At which biaxial strain in its plane does the electron affinity of CaH2O2 (single layer) come to 1.202 eV, within a tolerance of 0.005 eV? To answer this, a series of PBE calculations was run in VASP. Calculations are available only at -3, -1.5, 0, +1.5 and +3 %, so the answer can be given only in terms of these settings.

Starting at +1.5 %, the first run returns 1.241 eV. With the value too high and only one point available, it is unclear which way the setting should move, so a further run is made at 0 %, where the result is 1.215 eV. The change went the right way without going far enough, so a run further along, at −3 %, follows. It gives 1.169 eV. A linear estimate based on the last two runs puts the target near −0.8 %. Since the closest setting available is −1.5 %, the run is made there, with a result of 1.191 eV. At this point the search stops without success. The results for −1.5 % and 0 % enclose the target of 1.202 eV, yet these neighbouring settings both miss the tolerance. Of the two, −1.5 % comes closest with 1.191 eV, and a linear estimate between them puts the target at approximately −0.8 %.

Taken together, the runs of this section appear in the following table in chronological order.

| strain (%) | electron affinity (eV) |
|---|---|
| 1.5 | 1.241 |
| 0 | 1.215 |
| −3 | 1.169 |
| −1.5 | 1.191 |